A crystal is sought among 16 crystals that contain lithium whose formation energy lies within 0.080 eV/atom of -1.039 eV/atom. The candidates are calculated in turn with PBE, run in VASP 6.6.1. Earlier calculations have already determined the mean nearest-neighbour distance of each candidate. These values are listed here.

| candidate | structure | mean nearest-neighbour distance (Å) |
|---|---|---|
| Na5Li3O4 | P-43m | 2.2781 |
| NaLiTaO2 | P3m1 | 2.1285 |
| Li2Al2TeSe3 | C2 | 2.4849 |
| Li2MnCr3O8 | P6_3mc | 1.9104 |
| LiNi3H4 | Pm-3m | 1.8542 |
| Li2TaMn3O8 | C2/m | 1.9267 |
| NaLiSO4 | P6_3 | 1.6845 |
| Rb2LiAu3 | P-3m1 | 3.1216 |
| Li4CoCuO4 | P2/m | 1.9430 |
| Li3PO4 | Pmn2_1 | 1.7041 |
| Li3InMo2As2O14 | P-1 | 1.8054 |
| LiNbO2 | P-6m2 | 2.0726 |
| LiY6Al | P-6m2 | 3.3237 |
| NaLiCO3 | C2/m | 1.5940 |
| LiPd2Sn | Heusler | 2.7503 |
| Na7LiO4 | P-43m | 2.3552 |

For crystals that contain lithium, earlier results indicate that a larger mean nearest-neighbour distance mostly goes with a higher formation energy. The search uses this relation. First, Rb2LiAu3 is calculated, with a formation energy of -0.346 eV/atom. The result is above the target. The next candidate should have a smaller mean nearest-neighbour distance, and LiPd2Sn (mean nearest-neighbour distance 2.7503 Å) gives -0.642 eV/atom. Joining the last two results by a straight line gives a mean nearest-neighbour distance of about 2.2523 Å for the target. Among those left, Na5Li3O4 is closest, at 2.2781 Å, and it gives -1.346 eV/atom. Linear estimate from the last two results: the target should lie at a mean nearest-neighbour distance near 2.4840 Å. The closest remaining candidate is Li2Al2TeSe3, with 2.4849 Å. Its result is -0.995 eV/atom. With a result this close to -1.039 eV/atom, this crystal is the one looked for, and the search is complete.